We want to find the biaxial strain in the (10-10) plane at which SrGaSiH (P3m1) has an in-plane stress of -2.923 GPa, within 0.300 GPa. The runs are done with PET-MAD-S 1.6+D3(BJ) in UPET. Keep in mind that calculations are available only at -2.4, -1.2, +1.2 and +2.4 %, so the answer has to be one of these settings.

The first run, at -1.2 %, gives -1.410 GPa. So far the result is too high. Recall that more stretching needs more tensile stress. Following that, we try -2.4 % next and obtain -3.015 GPa. This meets the target of -2.923 GPa within the tolerance, so no further runs are needed.